Exercise: choosing among crystals that contain tantalum by formation energy

Find, among 14 crystals that contain tantalum, one with a formation energy of -2.61 eV/atom within 0.10 eV/atom. Each candidate is calculated in turn with SevenNet-l3i5 in SevenNet. From earlier calculations, the candidates have the following values of mean nearest-neighbour distance.

<table>
<tr><th>candidate</th><th>structure</th><th>mean nearest-neighbour distance (Å)</th></tr>
<tr><td>TaAsO</td><td>C2/m</td><td>2.122</td></tr>
<tr><td>Ti2TaMoCN3</td><td>P3m1</td><td>2.178</td></tr>
<tr><td>K2TaNbO6</td><td>Pmm2</td><td>2.125</td></tr>
<tr><td>HfTaNi2</td><td>P4/mmm</td><td>2.657</td></tr>
<tr><td>TaAsO4</td><td>Cmmm</td><td>2.019</td></tr>
<tr><td>TaSbO4</td><td>Cmmm</td><td>2.047</td></tr>
<tr><td>TaNbO5</td><td>C2/m</td><td>1.949</td></tr>
<tr><td>Ta4V2C3N3</td><td>P-62m</td><td>2.164</td></tr>
<tr><td>TaNbO4F2</td><td>Pmmm</td><td>1.977</td></tr>
<tr><td>TaWSi3Ge</td><td>Amm2</td><td>2.682</td></tr>
<tr><td>YTaO4</td><td>Cmmm</td><td>2.040</td></tr>
<tr><td>TiTaNbSi3</td><td>I4mm</td><td>2.562</td></tr>
<tr><td>TaMoC2</td><td>P-6m2</td><td>2.227</td></tr>
<tr><td>Ta9Co2S6</td><td>P-62m</td><td>2.458</td></tr>
</table>

Guide: in earlier results for crystals that contain tantalum, the formation energy is mostly higher where the mean nearest-neighbour distance is larger.

The first candidate is TaSbO4, with a formation energy of -2.05 eV/atom. This is too high, so a crystal with a smaller mean nearest-neighbour distance comes next: TaNbO5, with a mean nearest-neighbour distance of 1.949 Å. It gives -2.68 eV/atom. This is the one looked for. It agrees with -2.61 eV/atom within the tolerance.